**Adjusting biaxial strain in the (10-10) plane to bring Na3AsP2H18 (P-3m1) to a target strain normal to the plane**

Target for Na3AsP2H18 (P-3m1): a strain normal to the plane of -0.6 %, within 0.1 %. I vary the biaxial strain in the (10-10) plane and calculate each setting with PET-MAD-S 1.6 in UPET. I can only run the calculations at -1.5, -0.75, +0.75 and +1.5 %.

I start at -0.75 %, which gives 0.6 %. The value so far is too high. Since a crystal that is stretched in a plane usually gets thinner across it, I moved to +1.5 %, which gives -1.1 %. Drawing a straight line through the last two results, I expect the target near +0.84 %. I run the closest setting, +0.75 %, and get -0.6 %. The result matches the target of -0.6 % closely enough, so I end the search.